### Finding the right strain along [010] under uniaxial stress for a chosen volume per atom in RuAs2 (Pnnm)

We look for the strain along [010] under uniaxial stress that gives RuAs2 (Pnnm) a volume per atom of 17.016 Å³, within 0.008 Å³. Each run is a WC calculation in SIESTA. Runs were possible at a fixed set of settings only. These were 0, +0.5, +1 and +1.5 %.

The first run is at 0 %. It gives 16.965 Å³. The current value is too low. Here the physics helps, since stretching a crystal usually gives it more volume. The next setting is therefore +0.5 %. It gives 17.020 Å³. This is close enough to the target of 17.016 Å³. The search stops after two runs.